Which of the crystals that contain sulfur has the wanted longitudinal speed of sound

We now ask which of 12 crystals that contain sulfur has a longitudinal speed of sound of 4.4 km/s, within 0.1 km/s. The longitudinal speed of sound is calculated with PBEsol in the unnamed code, one candidate at a time. Earlier calculations provide the volume per atom of every candidate, which we collect here.

\begin{tabular}{lr}
\hline
candidate & volume per atom (Å³) \\
\hline
Lu4SO5 (C2) & 14.917 \\
Cd4SO3 (Pm-3m) & 14.639 \\
KMg2GaS4 (I-42m) & 22.744 \\
Cd6Te3Se2S (P31m) & 30.439 \\
Hg5Te2Se2S (R3m) & 30.295 \\
Ga2CuPSeS (C222\_1) & 19.915 \\
ThNaCuS3 (Cmcm) & 21.920 \\
Sc2TeS2 (Immm) & 24.136 \\
Li3VS4 (P-43m) & 25.515 \\
Ca2Mg4Te5S (C2/m) & 26.033 \\
Cu3AsSeS3 (R3m) & 18.595 \\
Be2InCuS4 (I-42m) & 17.245 \\
\hline
\end{tabular}

The choice is guided by what earlier results show for crystals that contain sulfur. Within this group, a larger volume per atom mostly comes with a lower longitudinal speed of sound.

Our starting candidate is Sc2TeS2. Its longitudinal speed of sound turns out to be 5.0 km/s. This is too high, so we turn to a crystal with a larger volume per atom: Ca2Mg4Te5S, whose volume per atom is 26.033 Å³. It gives 4.4 km/s. This is close enough to the target, so we have found the crystal in question.